**Control of lattice parameter c in SnS2 (I-42d) by share of Sn replaced by Si**

We seek the share of Sn replaced by Si for which the calculated lattice parameter c of SnS2 (I-42d) equals 8.742 Å within 0.060 Å. All runs use PBE in VASP. Only the settings 0, 25, 50, 75 and 100 % can be computed.

At 75 %, the starting point, the result is 8.928 Å.

With the value above the target and no trend yet known, the next run is at 25 %. It yields 9.496 Å.

A straight line through the last two runs reaches the target at about 91 %. The nearest available setting is 100 %, which gives 8.716 Å.

This meets the target of 8.742 Å within the tolerance. The search is complete.